## Matching a wanted Debye temperature within a set of crystals with the zinc-blende structure

We want to find, among 13 crystals with the zinc-blende structure, a crystal whose Debye temperature is 153 K, allowing 20 K. The Debye temperature is calculated for one candidate after another with PBEsol in GPAW 26.7.0.

Earlier calculations give the mean nearest-neighbour distance of each candidate, as listed below.

\begin{tabular}{lr}
\hline
candidate & mean nearest-neighbour distance (Å) \\
\hline
HgSe & 2.6617 \\
AlP & 2.3712 \\
ZnSe & 2.4402 \\
YSe & 2.7302 \\
ScN & 2.0959 \\
SiGe & 2.4064 \\
MgS & 2.4467 \\
BP & 1.9583 \\
ZnTe & 2.6238 \\
SnC & 2.1769 \\
ZnS & 2.3205 \\
ZnO & 1.9707 \\
CuI & 2.5868 \\
\hline
\end{tabular}

We are guided by earlier results for crystals with the zinc-blende structure, in which those with a larger mean nearest-neighbour distance mostly show a lower Debye temperature.

1. The first candidate is CuI, and its Debye temperature comes out as 183 K.
2. Since the value is too high, we pick a candidate with a larger mean nearest-neighbour distance. That is ZnTe, at 2.6238 Å, which yields 226 K.
3. The result for ZnTe went against the rule of thumb, away from the target. This shows the mean nearest-neighbour distance is not the whole story, and the search continues. We are above the target, so we move to a larger mean nearest-neighbour distance and take YSe (2.7302 Å). The result is 131 K.
4. A straight line through the last two results puts the target at a mean nearest-neighbour distance of about 2.7056 Å. Of the remaining candidates, HgSe comes nearest (2.6617 Å), and it gives 146 K.

So this is the crystal in question, and no further candidates need to be checked.